# Finding the biaxial strain in the (001) plane that gives Al2SbAs (P-4m2) the right minimum direct gap

At what biaxial strain in the (001) plane does Al2SbAs (P-4m2) arrive at a minimum direct gap of 0.793 eV, give or take 0.002 eV? The search below answers this with revPBE calculations in Elk. The geometry of each crystal came from an earlier relaxation with PBEsol, a method other than the one used for the values here. Because runs can only be performed at -2, -1, 0, +1 and +2 %, the question comes down to choosing among these settings.

A first calculation at 0 % yields 0.796 eV. The result lies above the target. To find out which way to go, a second run is made at +1 %, and it gives 0.792 eV. This result is close enough to the target of 0.793 eV, and the search stops. Interpolation suggests that precisely 0.793 eV corresponds to a setting of about +0.75 %.